### Biaxial strain in the (0001) plane needed to reach a target band gap in HfSe2 (CdI2 type)

We look for the biaxial strain in the (0001) plane at which the band gap of HfSe2 (CdI2 type) equals 1.017 eV, allowing a tolerance of 0.010 eV. The answer comes from calculations with G0W0@PBE in ABINIT 10.8.3. The crystal structures were relaxed beforehand with PBE+D3(BJ), a different method from the one used for the values here. For this question, results exist at -0.8, 0, +0.8 and +1.6 % only.

A first calculation at 0 % yields 0.943 eV. The value is below the target. One run alone does not show the direction, so we try +1.6 % next and obtain 1.047 eV. A straight line through the last two runs reaches the target at about +1.14 %. The nearest available setting is +0.8 %, which gives 0.990 eV. The search ends without a match. Settings +0.8 % and +1.6 % sit next to each other and their results enclose 1.017 eV, yet both fall outside the tolerance. The best available choice is +0.8 %, giving 0.990 eV, and a straight line between the two results would reach the target near +1.18 %.